**Screening crystals that contain molybdenum for a given elastic constant C11**

This section looks for an elastic constant C11 of 579.6 GPa, within 20.0 GPa, among 15 crystals that contain molybdenum. We compute the elastic constant C11 of each candidate separately, with MACE-MPA-0 in MACE 0.3.16.

The volume per atom of each candidate is known from earlier calculations. The values are listed below.

| candidate | structure | volume per atom (Å³) |
|---|---|---|
| TiNbMo2 | Heusler | 16.559 |
| TiMoN2 | P4/mmm | 9.789 |
| Ga2Fe3Mo3C2 | P-4m2 | 12.358 |
| NbMo2N3 | P-3m1 | 10.300 |
| Co4Ni5Mo3 | P4/mmm | 11.764 |
| Al4NiRhMo2 | R-3m | 13.833 |
| HfW2Mo3C6 | P3m1 | 10.676 |
| TiCuPtMo9 | P4mm | 15.549 |
| Ba2MoPbO6 | P4/mmm | 15.986 |
| WMo2N3 | P-3m1 | 9.953 |
| CrMo2N3 | P-3m1 | 9.508 |
| HfTi2MoN4 | P4/mmm | 10.433 |
| CrMoB2 | I-4m2 | 9.432 |
| Ti3Mo | Fm-3m | 16.235 |
| Ga2Fe3Mo3 | R-3m | 13.570 |

Among crystals that contain molybdenum, earlier results link a larger volume per atom to a lower elastic constant C11 in most cases. This guides the search.

The first candidate is WMo2N3. Its elastic constant C11 comes out at 704.6 GPa.

This is too high. So a crystal with a larger volume per atom is next: Co4Ni5Mo3, with a volume per atom of 11.764 Å³. It gives 291.3 GPa.

From the last two results, a linear estimate gives a volume per atom of about 10.501 Å³. Among the remaining crystals, HfTi2MoN4 is nearest, at 10.433 Å³. The calculation gives 439.7 GPa.

Too low. The next candidate should have a smaller volume per atom. NbMo2N3, at 10.300 Å³, gives 599.1 GPa.

This crystal meets the target of 579.6 GPa. No more candidates need testing.